The goal is a density of 5.977 g/cm³ for HfTi3Si4 (Pm), within 0.020 g/cm³. We look for the biaxial strain in the (001) plane that gives it. The runs use r2SCAN in VASP. Nothing between the listed points is computed. The available settings are -1.5, 0, +1.5 and +3 %.

The first run is at 0 %. It gives 5.880 g/cm³.

Right now we are too low. From physics, stretching a crystal usually lowers its density. So the next run should use -1.5 %. That run gives 5.981 g/cm³. This is close enough to 5.977 g/cm³. We are done, after two runs.